**Finding the biaxial strain in the (001) plane at which TiSnPb2O6 (P2_1/c) has the wanted volume per atom**

For TiSnPb2O6 (P2_1/c), the task is to tune the biaxial strain in the (001) plane until the volume per atom is 12.51 Å³, within 0.03 Å³. Each setting is calculated with PET-OMAD-S in UPET 0.3.1. We can run the calculation at -1.5, 0, +1.5 and +3 %, but not at settings between these values.

The search begins at 0 %, with a result of 12.71 Å³. Our current value was too high. Physics helps here: stretching a crystal usually gives it more volume. That fixes the side of the next setting, -1.5 %, and the run there gave 12.50 Å³. With 12.50 Å³ at -1.5 %, the target is reached, and the search is complete after two runs.